The question was at which strain along [1-100] under uniaxial stress the mean nearest-neighbour distance of SiC (P3m1) comes to 1.876 Å, within 0.001 Å. We answered it with PET-OMAD-S calculations in UPET 0.3.1. The calculations are limited to -1, 0, +1 and +2 %.

The starting point was +2 %, which gave 1.892 Å. So far the result is too high. It is known that stretching a crystal usually moves its atoms apart. The search therefore moves to +1 %. There the value is 1.889 Å. A further step in the same direction, to 0 %, gave 1.886 Å. The last step went the right way but not far enough, so the next run was at −1 %, further on. It gave 1.876 Å. This lies within the tolerance of the target value. No further runs are needed.